The goal is a crystal with an effective electron mass of 0.144 mₑ, within 0.020 mₑ. The candidates are 13 crystals of three elements. We compute them one after another with PBEsol+D3(BJ) in SIESTA 5.4.2. Structural relaxation preceded these calculations and used PBEsol. For each candidate, the band gap is known from previous calculations. These values are shown below.

```
candidate  structure  band gap (eV)
NaBiS2          Cmmm          0.945
NaGaTe2        I-42d          1.494
SrLi4N2     I4_1/amd          0.994
AlInAs2        P-4m2          0.749
GaCuTe2        I-42d          0.473
Ga3AsP2           Cm          1.048
KCuS2           Cmcm          0.659
Si2GeO6         C222          4.284
SiCO4             P2          6.466
GaAgTe2        I-42d          0.379
AlGa5N6         P3m1          2.208
SrMgF4        P4/mmm          5.669
Mg2Zn3O5          Cm          1.629
```

Earlier results for crystals of three elements show that a larger band gap mostly goes with a larger effective electron mass. This trend guides the choice of candidates. Our first candidate, GaCuTe2, yields 0.049 mₑ. The result undershoots. A larger band gap should help, so we take Ga3AsP2 (1.048 eV). It returns 0.164 mₑ. The target, 0.144 mₑ, is thus met by this crystal. In total the search took two runs.